Task: find the biaxial strain in the (10-10) plane that gives Rh2O3 (R-3c) a volume per atom of 11.06 Å³, within 0.01 Å³. The answer comes from PBE calculations done in SIESTA. A run can be set up at 0, +0.5, +1 and +1.5 %, but not at any other setting.

The first run, at 0 %, gives 10.90 Å³.

The current result is too low, and stretching a crystal usually gives it more volume. The search therefore continues with +0.5 %, which gives 10.95 Å³.

A straight line through the last two points crosses the target at about +1.60 %. Of the available settings, +1.5 % is nearest. It gives 11.05 Å³.

That meets the target within the tolerance, so the search finishes with three runs.